Using VASP with PBEsol, we search for the biaxial strain in the (0001) plane at which the static permittivity of CdAs2O6 (P-31m) equals 11.1 to within 0.1. The settings open to us are limited to 0, +1, +2 and +3 %, so only these can be considered.

Our starting point is +2 %. There the result is 12.0.

The result exceeds the target, and we do not yet know which way to go. So we try +3 %, where the value is 12.6.

The last step went the wrong way, so we try +1 %, on the other side. This gives 11.5.

By a linear estimate through the last two runs, the target lies near +0.3 %. The run at 0 %, the nearest available setting, gives 11.1.

The result is within the tolerance of the target value, so no further runs are needed. In total the search took four runs.

To close, the runs are set out below in the sequence in which they were done.

<table>
<tr><th>strain (%)</th><th>static relative permittivity</th></tr>
<tr><td>2</td><td>12.0</td></tr>
<tr><td>3</td><td>12.6</td></tr>
<tr><td>1</td><td>11.5</td></tr>
<tr><td>0</td><td>11.1</td></tr>
</table>